**Notes on thickness of a hydrogen-capped film with (0001) faces and the target band gap of C (P6_3/mmc)**

Target: a band gap of 5.84 eV for C (P6_3/mmc), within 0.02 eV. To get there, the thickness of a hydrogen-capped film with (0001) faces is changed and each run is calculated in GPAW with GLLB-SC. Relaxation of the structures was done separately, with r2SCAN, before the runs listed here. We can set up runs at 4.1, 8.3, 12.4 and 16.5 Å and at no other setting.

The first setting tried is 4.1 Å, which gives 6.43 eV. With the first run at the end of the range and the result too high, the search can only go one way. 8.3 Å comes next and gives 6.01 eV. The step helped but fell short. Next is 12.4 Å, with 5.89 eV. The last step went the right way but not far enough. Further on, at 16.5 Å, the value is 5.84 eV. This meets the target of 5.84 eV. Search ends.